At what share of B replaced by Al does the mean nearest-neighbour distance of BN (zinc blende) come to 1.56 Å, within 0.02 Å? To answer this, we ran calculations with MACE-MPA-0 in MACE at a sequence of settings. The calculations could only be carried out at 0, 25, 50, 75 and 100 %, so the answer has to be read from these settings.

Our starting point was 100 %, where the calculation gave 1.91 Å.

Since the first result was too high and had come from a setting at the edge of the range, every remaining candidate lay on a single side of it. The search moved to 50 %, and this run gave 1.70 Å.

A straight line through the last two runs reaches the target at about 17 %. The nearest available setting is 25 %, and the run there gave 1.64 Å.

The last step went in the right direction but not far enough, so we continued further to 0 %, which gave 1.57 Å.

The result matches the target of 1.56 Å within the tolerance, and with four runs made the search was finished.